We search 10 crystals that contain gallium for a formation energy of -1.581 eV/atom within 0.050 eV/atom. The formation energy of each candidate is calculated separately with PET-OMAD-S in UPET.

The candidates and their known mean atomic masses are listed below.

| candidate | structure | mean atomic mass (u) |
|---|---|---|
| AlGa5N6 | P31m | 38.3 |
| Sc2Al3GaN6 | Cm | 27.1 |
| Ga5SbAs4 | Imm2 | 77.0 |
| Sc5Ga2N7 | C2/m | 33.0 |
| Ca2GaIn | Amm2 | 66.2 |
| AlGaPN | Pmc2_1 | 35.4 |
| GaInN2 | P-6m2 | 53.1 |
| YSc2GaN4 | I-4m2 | 38.1 |
| GaInTe2 | Pmn2_1 | 109.9 |
| Sc6Al3GaN10 | Amm2 | 28.0 |

For crystals that contain gallium, earlier results link the mean atomic mass to the formation energy. Those with a higher mean atomic mass mostly have a higher formation energy. The search makes use of this trend. The first calculation, for AlGaPN, gives -0.599 eV/atom. Since the value is too high, Sc6Al3GaN10 is taken next for its lower mean atomic mass of 28.0 u. The result is -1.571 eV/atom. With -1.571 eV/atom, Sc6Al3GaN10 meets the target of -1.581 eV/atom. The search took two runs.